For Co2PdPtO4 (P2/m), we look for the biaxial strain in the (010) plane that gives a density of 9.27 g/cm³, to within 0.01 g/cm³. Each run is a PBE calculation in VASP 6.6.1. Only the settings 0, +0.75, +1.5 and +2.25 % are open to calculation, and no values in between can be tried.

Our first calculation is made at +0.75 %. It gives 9.44 g/cm³.

So far the value is too high. Physics gives a clear hint here: stretching a crystal usually lowers its density. Following that hint, we move to +2.25 % and obtain 9.27 g/cm³. This meets the tolerance, and no further runs are needed.